Calculations with SevenNet-0 in SevenNet 0.13.0 are used to find which of 10 crystals of space group I-4m2 has a formation energy of -1.9343 eV/atom. Candidates are taken one by one, and a deviation of up to 0.0700 eV/atom is accepted. Previous calculations provide the volume per atom for all candidates:

| candidate | volume per atom (Å³) |
|---|---|
| HfCoPtSi2 | 14.78 |
| HfSiGeSnO8 | 11.51 |
| Sc2GeTe2S2 | 24.89 |
| Cu4SiGeO8 | 11.29 |
| ZrVRuSi2 | 15.33 |
| ZrSi2GeO8 | 10.54 |
| Al3Sb2P | 26.47 |
| Cd5S4O | 24.19 |
| SnSiO4 | 11.59 |
| BaSrCu4O4 | 16.08 |

Among crystals of space group I-4m2, a larger volume per atom mostly goes with a higher formation energy, according to earlier results. The search uses this as a guide. For a start, HfCoPtSi2 is taken. Its formation energy is -0.7880 eV/atom. Too high. The search moves to a smaller volume per atom and takes ZrSi2GeO8 (10.54 Å³). Its result is -2.4600 eV/atom. The last two results, on a straight line, point to a volume per atom of about 11.87 Å³. Among those left, SnSiO4 is closest with 11.59 Å³. Its result is -1.9432 eV/atom. The result meets the target value -1.9343 eV/atom. This crystal is the one sought, found after three runs.